Here we search for the share of Ag replaced by Au at which the volume per atom of MgAgSb (half-Heusler) equals 22.517 Å³ to within 0.009 Å³, using PET-OMAD-S in UPET 0.3.1. The workflow supports runs at 0, 25, 50, 75 and 100 % and at no other settings.

We start at 25 %, which gives 22.552 Å³. Too high so far. Since one run gives no direction, we add a run at 50 % and get 22.519 Å³. That is within the tolerance, so the search stops here.